## Matching a target electron affinity within films that contain lead

One candidate at a time, LDA runs in VASP 6.6.1 look for a crystal among 9 films that contain lead with an electron affinity of 3.50 eV, within 0.05 eV. The structures were relaxed beforehand with PBEsol, a different method.

The table lists the band gap of each candidate, as known from earlier calculations.

\begin{tabular}{lrrr}
\hline
candidate & crystal structure & film & band gap (eV) \\
\hline
PbClF(100) & P4/nmm & 10.2 Å & 3.32 \\
GeSnPbC(11-20) & P3m1 & 4.0 Å & 0.42 \\
Pb3SeS2(010) & Immm & 9.0 Å & 0.72 \\
Pb5TeSe2S2(100) & I4mm & 8.6 Å & 0.69 \\
PbI2(001) & rutile & 4.7 Å & 2.46 \\
PbSO3(010) & P2\_1/m & 10.6 Å & 3.02 \\
SnPb4Se5(110) & I4/mmm & 12.1 Å & 0.59 \\
CaPbS2(11-20) & R-3m & 8.1 Å & 1.77 \\
PbF2(001) & – & 8 Å, Pb at the surface & 4.29 \\
\hline
\end{tabular}

Since a larger band gap has mostly meant a smaller electron affinity for films that contain lead in earlier results, the next candidate is picked by its band gap.

First up is CaPbS2(11-20), at 2.90 eV. To go up, the next choice is GeSnPbC(11-20), whose band gap of 0.42 eV is smaller. It gives 4.26 eV. Linear estimate: a band gap of about 1.17 eV. Nearest remaining candidate Pb3SeS2(010) (0.72 eV), result 3.93 eV. Outcome: none. By the search rule and the results so far, the band gap should lie between 0.72 eV and 1.77 eV. No remaining candidate has a band gap in that interval. The nearest value came from Pb3SeS2(010) (3.93 eV).